The question is which of 14 films with (101) faces that contain oxygen has a work function of 2.217 eV, within 0.100 eV. It is answered by calculating the work function of the candidates one by one, with PBEsol in VASP. The mean nearest-neighbour distance of each candidate is known from earlier calculations and is listed in the following table.

```json
[
  {"candidate": "Gd2BiO2(101)", "crystal structure": "I4/mmm", "film": "11.2 Å", "mean nearest-neighbour distance (Å)": 2.4137},
  {"candidate": "Cu3SO2(101)", "crystal structure": "–", "film": "8 Å, S at the surface", "mean nearest-neighbour distance (Å)": 1.9421},
  {"candidate": "Ce2BiO2(101)", "crystal structure": "I4/mmm", "film": "7.6 Å", "mean nearest-neighbour distance (Å)": 2.4248},
  {"candidate": "TlNi2SO(101)", "crystal structure": "–", "film": "7 Å, O at the surface", "mean nearest-neighbour distance (Å)": 2.1248},
  {"candidate": "Ag3NO2(101)", "crystal structure": "–", "film": "8 Å, N at the surface", "mean nearest-neighbour distance (Å)": 2.0400},
  {"candidate": "AgO(101)", "crystal structure": "–", "film": "8 Å, O at the surface", "mean nearest-neighbour distance (Å)": 2.0444},
  {"candidate": "Li4WO4(101)", "crystal structure": "I4/m", "film": "11.6 Å", "mean nearest-neighbour distance (Å)": 1.9083},
  {"candidate": "La2BiO2(101)", "crystal structure": "I4/mmm", "film": "7.7 Å", "mean nearest-neighbour distance (Å)": 2.4634},
  {"candidate": "Sm2SbO2(101)", "crystal structure": "I4/mmm", "film": "3.7 Å", "mean nearest-neighbour distance (Å)": 2.3834},
  {"candidate": "Sm2TeO2(101)", "crystal structure": "I4/mmm", "film": "7.5 Å", "mean nearest-neighbour distance (Å)": 2.3988},
  {"candidate": "FeO(101)", "crystal structure": "P4_2/mmc", "film": "9.7 Å", "mean nearest-neighbour distance (Å)": 1.8606},
  {"candidate": "Cu3SeO2(101)", "crystal structure": "–", "film": "8 Å, Se at the surface", "mean nearest-neighbour distance (Å)": 1.9666},
  {"candidate": "CuO(101)", "crystal structure": "P4_2/mmc", "film": "7.6 Å", "mean nearest-neighbour distance (Å)": 1.8558},
  {"candidate": "HfWO4(101)", "crystal structure": "P4/mmm", "film": "8.6 Å", "mean nearest-neighbour distance (Å)": 2.0644}
]
```

In earlier results for films with (101) faces that contain oxygen, crystals with a larger mean nearest-neighbour distance mostly showed a smaller work function. Candidates are therefore picked with this trend in mind. First, Ce2BiO2(101) is calculated, and a value of 2.114 eV is found. The value is too low. The next candidate is therefore Sm2TeO2(101), whose mean nearest-neighbour distance of 2.3988 Å is smaller, and 3.228 eV is found for it. A larger mean nearest-neighbour distance should bring the value down, so Gd2BiO2(101) is chosen, with 2.4137 Å. Its result is 2.247 eV. Since the result is close enough to the target, 2.217 eV, this crystal is taken as the answer.